Matching a required mean nearest-neighbour distance within a set of crystals of space group Amm2

Among 13 crystals of space group Amm2, one with a mean nearest-neighbour distance of 2.622 Å (within 0.030 Å) is sought. Candidates are calculated one after the other with SevenNet-l3i5 in SevenNet.

The known values of mean atomic mass for all candidates are given in the following table.

\begin{tabular}{lr}
\hline
candidate & mean atomic mass (u) \\
\hline
Cr3Fe3Ge2 & 58.60 \\
Cr3Rh5 & 83.82 \\
Mg5Zn2Al & 34.91 \\
KB3C5 & 14.62 \\
V3Rh5 & 83.42 \\
Sr2ZrHfO6 & 54.09 \\
RuWO5 & 52.13 \\
CdGeAs2 & 83.72 \\
BaTiS3 & 56.28 \\
Sc2AlGaAs4 & 60.79 \\
ZrTaSi4 & 64.09 \\
KNb2BiO6 & 52.99 \\
YNbCoAu & 109.43 \\
\hline
\end{tabular}

For crystals of space group Amm2, earlier results show that a higher mean atomic mass mostly goes with a larger mean nearest-neighbour distance. This was used to guide the choice.

The first candidate is Sr2ZrHfO6, for which a mean nearest-neighbour distance of 2.181 Å is obtained.

The value is too low. A candidate with a higher mean atomic mass, Cr3Rh5 at 83.82 u, was calculated next and yields 2.608 Å.

This crystal meets the tolerance and is the one that was looked for.